I tried to determine the biaxial strain in the (001) plane at which V4GaS8 (F-43m) reaches a density of 4.17 g/cm³, allowing a deviation of 0.01 g/cm³. All runs were done with PBEsol in VASP. Runs were possible only at -1.5, -0.75, 0, +0.75 and +1.5 %, so I had to choose from these values.

I began with a run at +1.5 %, which gave 4.03 g/cm³. The value so far was too low. Since stretching a crystal usually lowers its density, I moved to +0.75 %, which gave 4.06 g/cm³. Using the last two runs for a linear estimate, I expected the target at roughly -2.00 %. At -1.5 %, the closest setting I had, the result was 4.17 g/cm³. The result is within the tolerance, which ended the search after three runs.

I have collected every run in the following table, keeping the order in which they were done.

| strain (%) | density (g/cm³) |
|---|---|
| 1.5 | 4.03 |
| 0.75 | 4.06 |
| -1.5 | 4.17 |